**A crystal with a target elastic constant C13 from a set of crystals that contain yttrium**

The aim is to find which of 11 crystals that contain yttrium has an elastic constant C13 of 58.60 GPa, within 3.00 GPa. The elastic constant C13 is calculated with PET-OMat-S in UPET, one candidate at a time.

Earlier calculations provide the mean nearest-neighbour distances below for the candidates.

| candidate | mean nearest-neighbour distance (Å) |
|---|---|
| YCoGe5 (P4/mmm) | 2.624 |
| Y2MgC2 (P-6m2) | 2.334 |
| Y2AgAuSb4 (P-4m2) | 3.026 |
| Y2MnNiPb2 (P-4m2) | 2.888 |
| Y2MnFeO6 (P-6m2) | 2.023 |
| YAlGa2N4 (P-42m) | 1.991 |
| YScGaN3 (P3m1) | 2.265 |
| Y3Sc2AlN6 (P3m1) | 2.305 |
| YAlN2 (P4/mmm) | 2.291 |
| Y2ScInN4 (R3m) | 2.360 |
| Y5Ga2N7 (R3m) | 2.147 |

Earlier results for crystals that contain yttrium show that those with a larger mean nearest-neighbour distance mostly have a lower elastic constant C13, which guides the choice.

The search begins with Y5Ga2N7, at 71.37 GPa. This is too high, so a crystal with a larger mean nearest-neighbour distance is next: YAlN2, at 2.291 Å. It gives 97.40 GPa. The result for YAlN2 runs against the rule of thumb and away from the target, showing that more than the mean nearest-neighbour distance counts. The search goes on. To lower the result, YCoGe5 is chosen for its larger mean nearest-neighbour distance of 2.624 Å. It gives 57.97 GPa. With the target of 58.60 GPa met within tolerance, this crystal ends the search. In total, three runs were made.